One at a time, 12 crystals of four elements are calculated with PBEsol in SIESTA 5.4.2 until one reaches an effective hole mass of 1.1 mₑ, within 0.1 mₑ.

The table lists the minimum direct gap for each candidate, taken from earlier calculations.

\begin{tabular}{lr}
\hline
candidate & minimum direct gap (eV) \\
\hline
LiGaHg2Te4 (I-4) & 0.591 \\
Ga2InBN4 (Cm) & 1.096 \\
ScCdPS (R3m) & 2.061 \\
La2MgHfO6 (R-3) & 4.484 \\
Zn2CdHg2S5 (Imm2) & 0.712 \\
Na2Mg2CS (P4mm) & 0.820 \\
BaAgTeF (P4/nmm) & 1.709 \\
MgPb2SeS2 (P-3m1) & 0.850 \\
Al2Ga3InN6 (Cm) & 1.872 \\
LaLuAl2O6 (Fm-3m) & 3.192 \\
ScTaPb2O6 (Amm2) & 2.581 \\
Ba2ScNbO6 (Pmm2) & 1.018 \\
\hline
\end{tabular}

The choice draws on earlier results for crystals of four elements: there, a larger minimum direct gap usually comes with a larger effective hole mass.

First calculated is ScTaPb2O6: 0.5 mₑ. Too low, so the search moves to a larger minimum direct gap and takes La2MgHfO6 (4.484 eV), which yields 1.1 mₑ. With this result, the crystal sought is found after two runs.